Crystals that contain tin: screening for a target Young's modulus

Target for this search: a Young's modulus of 95.42 GPa, within 5.00 GPa, among 9 crystals that contain tin. The candidates are calculated one by one with PBE+D3 in CP2K.

The table below lists the mean nearest-neighbour distance of the candidates, taken from previous calculations.

\begin{tabular}{lr}
\hline
candidate & mean nearest-neighbour distance (Å) \\
\hline
Sn2TeSeS2 (P3m1) & 2.7204 \\
GeSn3C2 (Imm2) & 2.2893 \\
Ge9Sn (Imm2) & 2.5109 \\
ZnSnN2 (P-4m2) & 2.0756 \\
Sn4SeS7 (P3m1) & 2.6228 \\
GaGeSn2 (Cm) & 2.7693 \\
SnPbCl6 (R3) & 2.5495 \\
SnS2 (P6\_3mc) & 2.6104 \\
SiSnC2 (P6\_3mc) & 1.9572 \\
\hline
\end{tabular}

In earlier work on crystals that contain tin, crystals with a larger mean nearest-neighbour distance have mostly shown a lower Young's modulus. The next candidate is chosen with this in mind.

The first calculation, for GeSn3C2, yielded 134.76 GPa.

The value lies above the target. The next calculation was for Ge9Sn, which has a larger mean nearest-neighbour distance (2.5109 Å), and the result was 96.54 GPa.

This identifies the crystal in question, and no further candidates were examined.